The task was to set the thickness of a film with (100) faces so that Zr2Ti2NbN5 (C2/m) had a density of states near the Fermi level of 0.656 states/eV per atom, within 0.010 states/eV per atom. Calculations with PBEsol in Quantum ESPRESSO 7.5 answered it. We could run the calculations at 4.5, 8.9, 13.4 and 17.9 Å and at no other settings.

First we tried 17.9 Å. That gave 0.392 states/eV per atom.

The first run sat at the edge of the available settings, and its value came out too low. That left one side to search. 8.9 Å came next and gave 0.513 states/eV per atom.

The last step went the right way but not far enough. The next run was at 4.5 Å. It gave 0.652 states/eV per atom.

That fell within the tolerance. No further run was needed.